Here, PBE calculations in SIESTA locate the pressure that gives Ta2NbVO10 (Amm2) a lattice parameter a of 6.6932 Å to within 0.0200 Å. Only the settings 0, 5, 10, 15 and 20 GPa are available for this search.

A first run at 0 GPa returns 7.0283 Å. So far the result is too high, and pressure usually shortens the lattice parameters. The next run therefore uses 5 GPa and yields 6.8998 Å. A linear estimate from the last two runs puts the target near 13.0 GPa. The run at 15 GPa, the closest setting available, gives 6.6927 Å. With this result inside the tolerance, the search concludes after three runs.